This section determines, by calculation with HSE06@PBE in GPAW, the thickness of a film with (0001) faces that gives AlGaO3 (R-3) a minimum direct gap of 4.41 eV to within 0.05 eV. The structures used here are those obtained earlier by relaxation with PBE. At settings other than 4.5, 8.9, 13.4 and 17.9 Å, no runs could be done.

The first run, at 17.9 Å, gives 5.30 eV. The value from the first run is too high, and that run used the extreme setting. Accordingly, the search continues on the one remaining side with 13.4 Å, which gives 5.27 eV. Since the result moved toward the target without reaching it, the next run is made further on, at 8.9 Å. It yields 5.24 eV. The last step went in the right direction but not far enough. The next run is at 4.5 Å, further along, and gives 4.39 eV. The deviation from the target is now within the tolerance, and the search is concluded.